Problem: which of 9 crystals of space group R3 has a formation energy of -1.955 eV/atom, within 0.050 eV/atom? I calculate the formation energy with SevenNet-0 in SevenNet, one candidate at a time. I start from the mean nearest-neighbour distances found in earlier calculations, listed here for each candidate.

| candidate | mean nearest-neighbour distance (Å) |
|---|---|
| Li2TaNbS6 | 2.355 |
| KNaSb2O6 | 2.109 |
| Na3Ta2AgSb2O12 | 2.079 |
| Li2TaNbSe6 | 2.518 |
| ScAlBi2O6 | 2.034 |
| TaNbAg2O6 | 2.039 |
| Li2TaNbO6 | 1.950 |
| GaCuSn2O6 | 2.021 |
| GaBi3O6 | 2.137 |

In earlier results for crystals of space group R3, the formation energy is mostly higher when the mean nearest-neighbour distance is larger. This tells me which candidate to try. I begin with Li2TaNbSe6 and get a formation energy of -0.772 eV/atom. The result is above the target. Next I try GaBi3O6, whose mean nearest-neighbour distance is smaller (2.137 Å), and obtain -1.337 eV/atom. The value is too high, so the next candidate is Li2TaNbO6, with a smaller mean nearest-neighbour distance of 1.950 Å. It yields -2.629 eV/atom. A linear estimate from the last two results gives a mean nearest-neighbour distance of about 2.048 Å. The closest remaining candidate is TaNbAg2O6 (2.039 Å), which yields -1.908 eV/atom. The result is within the tolerance, so this is the crystal I wanted.